### Which of the crystals of space group Pmm2 reaches the wanted mean nearest-neighbour distance?

Among 12 crystals of space group Pmm2, we look for a mean nearest-neighbour distance of 2.5042 Å, within 0.0300 Å. One candidate at a time, PBEsol calculations in VASP give the mean nearest-neighbour distance. We start from the mean atomic mass, already known for all candidates:

```json
[
  {"candidate": "Ga4BiSb3", "mean atomic mass (u)": 107},
  {"candidate": "Co11Rh", "mean atomic mass (u)": 63},
  {"candidate": "NbMoAs2", "mean atomic mass (u)": 85},
  {"candidate": "Mg2ZrSiO6", "mean atomic mass (u)": 26},
  {"candidate": "AlGe2Sn", "mean atomic mass (u)": 73},
  {"candidate": "NaScHf2O6", "mean atomic mass (u)": 52},
  {"candidate": "Al5InAs4N2", "mean atomic mass (u)": 48},
  {"candidate": "Mg2ZrTiO6", "mean atomic mass (u)": 28},
  {"candidate": "NiCuAgSn", "mean atomic mass (u)": 87},
  {"candidate": "Al4Ni2CuIr", "mean atomic mass (u)": 60},
  {"candidate": "TiMoN2", "mean atomic mass (u)": 43},
  {"candidate": "Hg2Pb2Te2SeS", "mean atomic mass (u)": 148}
]
```

The choice of candidates follows earlier results for crystals of space group Pmm2, in which those with a higher mean atomic mass mostly show a larger mean nearest-neighbour distance.

Our first calculation, for TiMoN2, yields 2.1305 Å. We need a higher result, so we take NbMoAs2, with a higher mean atomic mass of 85 u. The calculation gives 2.5639 Å. From the last two points, a straight line gave about 79 u for the mean atomic mass at the target. AlGe2Sn, with 73 u, was nearest among those left and gave 2.7421 Å. The result for AlGe2Sn moves away from the target, against the rule of thumb, so the mean atomic mass does not decide everything. We need a lower result, so we take Al5InAs4N2, with a lower mean atomic mass of 48 u. The calculation gives 2.2353 Å. A straight line through the last two results puts the target at a mean atomic mass of about 61 u. Of the crystals left, Al4Ni2CuIr comes nearest, with 60 u. It gives 2.4869 Å. So this crystal is the one we look for, found after five runs.